Search among crystals of space group P3m1 that contain phosphorus for a given maximum zone-centre phonon frequency without LO shift

This entry seeks a crystal with a maximum zone-centre phonon frequency without LO shift of 291 cm⁻¹, within 20 cm⁻¹, among 10 crystals of space group P3m1 that contain phosphorus. Each candidate is calculated in turn with PBE, using VASP.

The following table gives, for each candidate, the bulk modulus as found in earlier calculations.

```
candidate  bulk modulus (GPa)
AlGa2P3                 78.86
Li3LaAsP                54.25
Ga3As2P                 65.36
Al3SbP2                 67.46
In4As3P                 50.58
In3As2P                 51.59
HgSiPN                  87.20
Al2InAsP2               68.60
Al3As2P                 72.12
InBPN                  125.07
```

For crystals of space group P3m1 that contain phosphorus, earlier calculations indicate that the maximum zone-centre phonon frequency without LO shift is mostly higher where the bulk modulus is higher. The selection of candidates follows this trend.

Ga3As2P is taken first. Its maximum zone-centre phonon frequency without LO shift is 342 cm⁻¹. With the result above the target, Li3LaAsP follows, having a bulk modulus of 54.25 GPa, which is lower. Its result is 423 cm⁻¹. Li3LaAsP does not follow the expected tendency: its result moves away from the target, so factors other than the bulk modulus play a part. With the result above the target, In4As3P follows, having a bulk modulus of 50.58 GPa, which is lower. Its result is 294 cm⁻¹. With the target of 291 cm⁻¹ met within the tolerance, the search ends here, after three runs, with this crystal.